The question is at which pressure the density of BaAl4 (I4/mmm) reaches 3.69 g/cm³, within 0.02 g/cm³. I answered it with calculations using r2SCAN in VASP 6.6.1. Settings other than 0, 2, 4 and 8 GPa could not be run, so only those values are covered.

First try: 0 GPa, which gives 3.45 g/cm³.

So far the result is too low, and pressure raises the density. That points to 4 GPa, and running it gave 3.69 g/cm³. With that, the target is met within tolerance and no further runs are needed.